We want the biaxial strain in the (001) plane that brings the strain normal to the plane of Sr2ZrRuO6 (I4/m) to 0.7 %, with a tolerance of 0.1 %. To find it, we run calculations with MACE-MPA-0 in MACE at several settings. Keep in mind that results can be obtained for -2, -1, +1 and +2 % only, so those are the settings we can check.

Our first try is at −2 %, and it comes out at 1.5 %. So far the result is too high. Here it helps that a crystal that is stretched in a plane usually gets thinner across it. Following that, we move to −1 %, which gives 0.7 %. This meets the target of 0.7 % within the tolerance, which took two runs in all.